Which of 14 crystals of space group P-3m1 that contain silicon has a mean nearest-neighbour distance of 2.4426 Å, within 0.0200 Å? The mean nearest-neighbour distance is calculated with PBEsol in Quantum ESPRESSO, one candidate at a time.

The candidates, with their known mean atomic mass:

```
candidate,mean atomic mass (u)
Si5Sn,43.19
Si5Ge,35.51
AlPd2Si2,59.20
AlCo2Si2,40.20
Si2Sn,58.29
Fe3Ir6Si2Ge,120.80
SrAl2Si2,39.55
MgCu2SiO4,30.43
CoPd2Si6,48.92
CoPt2Si6,68.62
Fe3Ni6Si2Ge,54.04
Ba2CaSi6,53.69
LiAgSi2B2,32.10
CoNi2Si6,38.31
```

Among crystals of space group P-3m1 that contain silicon, those with a higher mean atomic mass have mostly had a larger mean nearest-neighbour distance in earlier results, and the choice of candidates follows this.

Starting with Fe3Ni6Si2Ge gives 2.3893 Å. To bring the value up, AlPd2Si2 with a higher mean atomic mass (59.20 u) is calculated next: 2.4418 Å. This crystal meets the target 2.4426 Å within the tolerance and ends the search after two runs.